**Screening crystals that contain nickel for a target Grüneisen parameter**

Here we search 13 crystals that contain nickel for a Grüneisen parameter of 1.73, allowing 0.01 either way. Every calculation is an r2SCAN run in VASP, made for one candidate before moving on.

Earlier calculations have provided the formation energy for every candidate. These are collected in the following table.

```
candidate     structure  formation energy (eV/atom)
ZrNiSi             Pnma                     -0.9417
AlNi          CsCl type                     -0.6985
Ni4Si5Ge3         P-43m                     -0.2285
InNiSn     half-Heusler                     -0.2070
Al2InNi3          P-3m1                     -0.4484
Ni3IrSi8          Pm-3m                     -0.4169
NiIrSi4          P4/mmm                     -0.4685
K2NiCl4          P4/mmm                     -1.6166
Al3Ni5             Cmmm                     -0.5749
NiSi2          fluorite                     -0.3473
Ni3PtSi8          Pm-3m                     -0.3448
NiIr3Si8          Pm-3m                     -0.5117
InNiSb     half-Heusler                     -0.1913
```

We are guided by earlier results for crystals that contain nickel: within this group, a higher formation energy mostly goes with a larger Grüneisen parameter.

Take Ni3IrSi8 first. Its calculated Grüneisen parameter is 1.70. That is too low, so we turn to a crystal with a higher formation energy: NiSi2, whose formation energy is -0.3473 eV/atom. It gives 1.73. This crystal is therefore the one we wanted, found after two runs.